The question for CsFeSb (P4/nmm) is at which pressure its maximum atomic spin moment reaches 2.034 μB, within 0.030 μB. I am answering it with PBEsol calculations in VASP 6.6.1. I have set up calculations at 0, 2, 4 and 8 GPa only. Settings between these values are not possible.

I started at 0 GPa, which gives 2.208 μB. Since the first value, taken at one end of the available settings, was too high, the remaining candidates all lie on a single side. Next comes 2 GPa, and it gives 2.036 μB. With that, the target of 2.034 μB is met within the tolerance, after two runs in total.